The search covers 11 crystals that contain gallium for a bulk modulus of 185.7 GPa ± 4.0 GPa. Each candidate is calculated separately with CHGNet 0.3.0 in the chgnet package. Earlier calculations provide the following volumes per atom for the candidates.

| candidate | volume per atom (Å³) |
|---|---|
| Ga2O3 (R-3c) | 10.0 |
| Ga2Au (antifluorite) | 20.0 |
| Ga2BAs3 (P3m1) | 19.9 |
| GaAs (NiAs type) | 20.3 |
| Ga4As3P (P-43m) | 22.9 |
| GaAs (rock salt) | 20.1 |
| GaAs (wurtzite) | 24.0 |
| Ga4As3N (P-43m) | 20.6 |
| Ga2O3 (R-3) | 10.6 |
| GaIn3N4 (R3m) | 15.0 |
| GaSb (wurtzite) | 29.8 |

Earlier results for crystals that contain gallium mostly pair a larger volume per atom with a lower bulk modulus. The next candidate is chosen on that basis. The search starts with Ga2O3 (R-3): bulk modulus is 136.2 GPa. The value is too low. Ga2O3 (R-3c), whose volume per atom is smaller at 10.0 Å³, gives 186.3 GPa. That meets the target within the tolerance. This crystal is the one sought, and the search ends here.